A search over the pressure for a given lattice parameter b of Sr2Zr2P3Cl3 (Amm2)

We wanted to find the pressure at which the lattice parameter b of Sr2Zr2P3Cl3 (Amm2) came to 6.1982 Å, within 0.0010 Å, and answered this with PBE calculations in VASP. Only 0, 0.5, 1 and 2 GPa were open to calculation, so the answer had to be chosen from among these values.

A first run was made at 0 GPa. It gave 6.2246 Å.

Given a value that was too high, and given that pressure usually shortens the lattice parameters, the search moved to 0.5 GPa. The calculation returned 6.2196 Å.

Since the last step had not gone far enough, we continued to 2 GPa, which gave 6.1983 Å.

With the result inside the tolerance around the target of 6.1982 Å, the search finished after three runs.